Using PET-OMAD-S in UPET 0.3.1, I searched for the shear strain between [010] and [100] at which Hf4CN3 (C2/c) has a mean nearest-neighbour distance of 2.2259 Å, within 0.0010 Å. I can only run the calculation at the following settings: 0, +1.5, +3 and +4.5 %.

My first run was at 0 %, and the result is 2.2452 Å. At the extreme setting used first, the result was too high. I therefore turned to the remaining side and ran +3 %, which gives 2.2344 Å.

Drawing a straight line through the last two points puts the target at about +5.4 %. At +4.5 %, the closest available setting, the result is 2.2253 Å. This is within the tolerance, so I ended the search here.